## Strain normal to the plane of ZnCdSe2 (P6_3mc) as a function of biaxial strain in the (0001) plane

The aim is to set the biaxial strain in the (0001) plane so that ZnCdSe2 (P6_3mc) reaches a strain normal to the plane of 0.964 %, to within 0.200 %. Calculations with Stillinger-Weber in LAMMPS are used for this. Only a fixed set of settings is allowed: -3, -1.5, +1.5 and +3 %.

We start at +1.5 %. The result is -1.100 %. The result so far is too low. Physics gives a guide here: a crystal that is stretched in a plane usually gets thinner across it. Following it, we choose -3 % and obtain 2.152 %. A linear estimate from the last two points puts the target near -1.4 %. We run at -1.5 %, the closest setting on offer, and get 1.075 %. This is within the tolerance, so the search ends.